Calculations with PBEsol in VASP are used to identify, among 8 crystals that contain tungsten, a crystal with a mean nearest-neighbour distance of 1.8725 Å, within 0.0300 Å. Candidates are taken one at a time. Known values of the mean atomic mass for all candidates are given in the table.

| candidate | mean atomic mass (u) |
|---|---|
| MgHgW2O8 (P2) | 60.0 |
| CdWSe4 (Pnc2) | 102.0 |
| LiInW2O8 (P2) | 51.5 |
| Pt3Ru3W2 (P-6m2) | 157.0 |
| Nb3W (Pmma) | 115.6 |
| AlRu2W (Heusler) | 103.2 |
| WMoS6 (P4mm) | 59.0 |
| Li2ZrWO6 (R3) | 38.5 |

In selecting candidates, use was made of the observation that crystals that contain tungsten with a higher mean atomic mass mostly have a larger mean nearest-neighbour distance, according to earlier results.

For the first candidate, Pt3Ru3W2, the mean nearest-neighbour distance comes out as 2.7029 Å.

The value exceeds the target. The next candidate therefore has a lower mean atomic mass: MgHgW2O8, at 60.0 u, which gives 1.9018 Å.

This crystal is therefore the one sought.